Task: find which of 10 crystals of three elements has a mean nearest-neighbour distance of 2.1824 Å, within 0.0300 Å. Mean nearest-neighbour distance calculated one candidate at a time with PBEsol in VASP.

Candidates with their known mean atomic mass:

\begin{tabular}{lrr}
\hline
candidate & structure & mean atomic mass (u) \\
\hline
TiNbO4 & P-4m2 & 34 \\
HgCdSe2 & P6\_3mc & 118 \\
Sr2In3As3 & P4mm & 93 \\
HfW5N6 & P-6m2 & 98 \\
CaMgH4 & I4\_1md & 11 \\
WTeO6 & P2\_1/c & 51 \\
Ge3Sn4C & Pm & 88 \\
TiAl2Co & Pmn2\_1 & 40 \\
Nb2RuN3 & P-62m & 55 \\
B2TeC & I-42d & 40 \\
\hline
\end{tabular}

Among crystals of three elements, those with a higher mean atomic mass have mostly had a larger mean nearest-neighbour distance in earlier results, so the search uses mean atomic mass as a guide.

Run 1, B2TeC: mean nearest-neighbour distance 1.8427 Å.

This is too low, so the next candidate has a higher mean atomic mass: Nb2RuN3, with 55 u. It gives 2.1792 Å.

Accepted as the crystal looked for. Total: two runs.